Mean nearest-neighbour distance of ZrHfO4 (P-4m2) as a function of biaxial strain in the (001) plane

To find the biaxial strain in the (001) plane that gives ZrHfO4 (P-4m2) a mean nearest-neighbour distance of 2.065 Å (within 0.002 Å), we ran a series of SevenNet-0+D3(BJ) calculations in SevenNet 0.13.0. Keep in mind that the calculations are available at -2, -1, 0, +1 and +2 % and at no other settings.

The first run, at +1 %, gives 2.090 Å. At this point the result is too high. It is known that stretching a crystal usually moves its atoms apart. Following that, the next run uses −1 %, and the value there is 2.073 Å. A linear estimate from the last two runs puts the target near −1.9 %. We run at −2 %, the closest available setting, and get 2.066 Å. That result is close enough to the target, and the search ends.